**Finding a given volume per atom among crystals that contain tin**

Goal: a volume per atom of 14.67 Å³, within 0.40 Å³, among 10 crystals that contain tin. Method PBEsol, program VASP 6.6.1, one crystal per run. Listed below: candidates and mean atomic mass (known beforehand).

| candidate | structure | mean atomic mass (u) |
|---|---|---|
| ZnCdSn2As4 | I-4 | 89.36 |
| Ni4SiSn3 | Pm | 77.37 |
| Sr2SnPbO6 | Fm-3m | 59.71 |
| Sc2SnSe4 | I-4m2 | 74.93 |
| HgSnPb3S5 | I4mm | 110.12 |
| Si6GeSn5N16 | P1 | 37.81 |
| Hf4Tl2Sn | Cmmm | 177.35 |
| InCu5Sn2 | Pmm2 | 83.75 |
| Au3SnSb | P2/m | 166.28 |
| SiSnC2 | Pmm2 | 42.70 |

Earlier results for crystals that contain tin show that a higher mean atomic mass mostly goes with a larger volume per atom. This guides the choice of candidates here. The first candidate, HgSnPb3S5, gives 24.38 Å³. Too high, so the search moves to a lower mean atomic mass. Si6GeSn5N16, with 37.81 u, gives 13.02 Å³. Estimate by straight line: mean atomic mass ≈ 48.31 u. Next SiSnC2 (42.70 u): 14.69 Å³. This is the crystal sought. Search closed.